Which of 9 crystals of space group R3m that contain selenium has a band gap of 1.12 eV within 0.02 eV? Candidates are calculated one after the other with PBE+D3 in SIESTA.

Values of formation energy for each candidate, from earlier calculations, are listed below.

| candidate | formation energy (eV/atom) |
|---|---|
| Hg5Te4Se | −0.1807 |
| MgHgTeSe | −0.6640 |
| Sb2TeSeS | −0.2601 |
| Zn5Te4Se | −0.3458 |
| BiSbTe2Se | −0.2449 |
| InSe | −0.5800 |
| Cd5Te4Se | −0.3873 |
| MgZn3CdSe5 | −0.7422 |
| ZnCdTeSe | −0.4527 |

Earlier results show that band gaps of crystals of space group R3m that contain selenium mostly fall as their formation energies rise. The choice of candidates follows this.

The search starts with MgHgTeSe, which gives 0.52 eV.

Below target. Next is MgZn3CdSe5, with a lower formation energy (−0.7422 eV/atom). Result: 1.12 eV.

The target is reached with MgZn3CdSe5 (1.12 eV), after two runs.